Which of 15 crystals that contain barium has a density of 6.86 g/cm³, within 0.20 g/cm³? To find out, we calculate the density with MACE-MPA-0+D3(BJ) in MACE for one candidate after another.

The following table lists the known mean atomic mass of each candidate.

```
candidate              mean atomic mass (u)
BaSeO3 (P2_1/m)                          53
Ba2Sr2Zr3HfO12 (P4mm)                    55
Ba3SrTa2O9 (P-3m1)                       67
Ba2GdSbO6 (Fm-3m)                        65
Ba2SrSi6N2O12 (P3)                       33
Ba2YbSbO6 (Fm-3m)                        67
Ba2SrHf3O9 (Cmmm)                        69
BaHf2SnO6 (Pmm2)                         71
BaCSNCl (P2_1/m)                         46
Ba3Hf2TiO9 (P-3m1)                       64
Ba2TaGaN4 (P4mm)                         73
Ba2Ca2BiSbS (I4mm)                      103
Ba3Si6N2O12 (P-3)                        35
BaBiBrO2 (I4mm)                          92
Ba2SrTi3O9 (Cm)                          43
```

The choice is guided by what earlier results show for crystals that contain barium: where the mean atomic mass is higher, the density is mostly higher as well.

Starting with BaCSNCl, we obtain 3.25 g/cm³.

Since the value falls short of the target, BaBiBrO2 was taken next because of its higher mean atomic mass of 92 u. The result is 6.69 g/cm³.

That matches the target of 6.86 g/cm³, so this crystal is the one sought.